For Sc2Te2Se (R-3m), the question is which biaxial strain in the (0001) plane gives a density of 5.02 g/cm³, within 0.01 g/cm³. Calculations with r2SCAN+rVV10, run in the unnamed code, are used to answer it. Calculations are available only at the following settings: 0, +0.8, +1.6 and +2.4 %.

A first calculation at +0.8 % yields 5.07 g/cm³.

Because stretching a crystal usually lowers its density, a result that is too high tells us which side to search on. The next run uses +2.4 % and gives 4.96 g/cm³.

From the last two runs, a linear estimate places the target at roughly +1.53 %. The next run is at +1.6 %, the closest available setting, and yields 5.01 g/cm³.

This is close enough to 5.02 g/cm³ to stop, after three runs in total.